# Setting the lattice parameter b of CdSn2Pb3Te6 (Cmmm) by share of Te replaced by Se

Calculations with PET-OMat-S in UPET determine at which share of Te replaced by Se the lattice parameter b of CdSn2Pb3Te6 (Cmmm) reaches 19.265 Å, to within 0.050 Å. No setting other than 0, 33.3, 50, 83.3 and 100 % can be run.

At 50 %, the first run yields 18.730 Å. This is too low, and a single run does not show which way to go. A second run at 33.3 % gives 19.014 Å.

The step helped but did not reach the target. A run further on, at 0 %, yields 19.252 Å. This is within the tolerance, so the search ends.